## Finding the share of Sn replaced by Ge that gives MgSn3O4 (single layer) a desired mean nearest-neighbour distance

At which share of Sn replaced by Ge does the mean nearest-neighbour distance of MgSn3O4 (single layer) come to 2.0143 Å, within a tolerance of 0.0050 Å? To answer this, a series of PBEsol calculations was run in GPAW. Calculations are available only at 0, 33.3, 66.7 and 100 %, so the answer can be given only in terms of these settings.

The first setting tried is 33.3 %, which gives 2.0579 Å. Since the result is too high and the direction of change is not yet known, a second run is carried out at 100 %, which yields 2.0042 Å.

The target is now enclosed by the runs at 33.3 % and 100 %, so the next calculation is made at 66.7 %, in between, and it returns 2.0298 Å. At this point the search stops without success. The results for 66.7 % and 100 % enclose the target of 2.0143 Å, yet these neighbouring settings both miss the tolerance. Of the two, 100 % comes closest with 2.0042 Å, and a linear estimate between them puts the target at approximately 87 %.